## The strain along [0001] under uniaxial stress at which ScHf3 (P6_3/mmc) reaches the target mean nearest-neighbour distance

For ScHf3 (P6_3/mmc), the mean nearest-neighbour distance is to be brought to 3.0931 Å, within 0.0030 Å, by varying the strain along [0001] under uniaxial stress. Calculations with PET-OMAD-S in UPET supply the values. Results can be obtained at -1.6, -0.8, 0, +0.8 and +1.6 %, but not at intermediate settings.

At -0.8 %, the starting point, the result is 3.0782 Å.

The value so far is too low. Since stretching a crystal usually moves its atoms apart, the next setting is +0.8 %. It gives 3.1055 Å.

By a linear estimate from the two most recent runs, the target lies at about +0.07 %. At 0 %, the nearest available setting, the result is 3.0923 Å.

The target was 3.0931 Å. This result is within the tolerance, so no further run is needed.